This search goes through 13 crystals that contain gallium to find one with a band gap of 0.51 eV, within 0.06 eV. The band gap is calculated for one candidate at a time, using PBEsol in CP2K. We relaxed the structures with PBE first and then ran the calculations on them. For each candidate the mean atomic mass is already available:

| candidate | structure | mean atomic mass (u) |
|---|---|---|
| Cr3Ga2W3 | Pmm2 | 106 |
| Al5GaP6 | Pmm2 | 33 |
| Ga2InN3 | Immm | 49 |
| ScAlGa2N4 | P-42m | 33 |
| Al6GaSb7 | R3m | 77 |
| Lu3Ga5Ni | P-62m | 104 |
| GaIn2BP4 | Pm | 54 |
| AlGa5Sb6 | C222 | 92 |
| LiGaAg2 | Heusler | 73 |
| Ga3InN4 | P3m1 | 48 |
| LaMgGa | P-62m | 78 |
| Lu2AlGa2N5 | I4mm | 59 |
| GaInO3 | P6_3/mmc | 47 |

The choice is guided by a trend seen in earlier results for crystals that contain gallium: the ones with a higher mean atomic mass mostly have a smaller band gap.

1. The first candidate is LiGaAg2, and its band gap comes out as 0.00 eV.
2. Since that falls short, we go for a lower mean atomic mass. GaIn2BP4, with a mean atomic mass of 54 u, gives 0.15 eV.
3. Too low, so the next candidate should have a lower mean atomic mass. We take Ga3InN4 (48 u) and get 0.49 eV.

So this crystal matches within the tolerance, and the search stops here.